The aim is to find the pressure at which Mg4HfSiO8 (C2/m) has a lattice parameter c of 5.95 Å, to within 0.01 Å. Calculations use MACE-MPA-0 in MACE. Runs are possible only at 0, 4, 8, 12 and 16 GPa.

The first run, at 16 GPa, gives 5.87 Å.

The value so far is too low. Since pressure usually shortens the lattice parameters, the next setting is 12 GPa. It gives 5.90 Å.

A linear estimate from the last two runs puts the target near 5.3 GPa. We run at 4 GPa, the closest setting, and get 5.98 Å.

A straight line through the last two runs reaches the target at about 7.0 GPa. The nearest available setting is 8 GPa. It gives 5.94 Å.

This is within the tolerance, so the search ends.